Using PBEsol in VASP 6.6.1, we determined the strain along [001] under uniaxial stress required for the volume per atom of Mg2C (antifluorite) to equal 13.241 Å³ within 0.030 Å³. Runs are available at -3.6, -2.4, -1.2 and 0 % and at no other settings.

The first run was performed at 0 % and gave 13.297 Å³.

The value obtained so far was too high. Since stretching a crystal usually gives it more volume, the next run used -1.2 %, which gave 13.139 Å³. Although the target of 13.241 Å³ is bracketed by the results for -1.2 % and 0 %, two neighbouring settings, neither lies within the tolerance, so the search stops without a match. The closest result is 13.297 Å³, obtained with 0 %. Interpolating linearly, the target would be reached at roughly -0.4 %.